# Finding the share of Ge replaced by Si that gives Ge (P4_32_12) the wanted volume per atom

The question here is what share of Ge replaced by Si brings the volume per atom of Ge (P4_32_12) to 20.078 Å³, to within 0.100 Å³. Calculations with MACE-MPA-0 in MACE answer it. The runs are limited to the following settings: 0, 33.3, 50, 75 and 100 %.

Starting point 100 %, result 18.018 Å³.

First run: an extreme setting, and the value is too low. There is nothing further out in that direction, so the search moves the other way. 50 % gives 19.749 Å³.

A straight line through the last two runs reaches the target at about 40 %. The nearest available setting is 33.3 %, which gives 20.463 Å³.

The target of 20.078 Å³ lies between the results for 33.3 % and 50 %, which are neighbouring settings, but neither result is within the tolerance. The closest is 50 %, with 19.749 Å³. A straight line between the two results reaches the target at about 42 %.

Here are all the runs described above, in the order they were made.

| share replaced (%) | volume per atom (Å³) |
|---|---|
| 100 | 18.018 |
| 50 | 19.749 |
| 33.3 | 20.463 |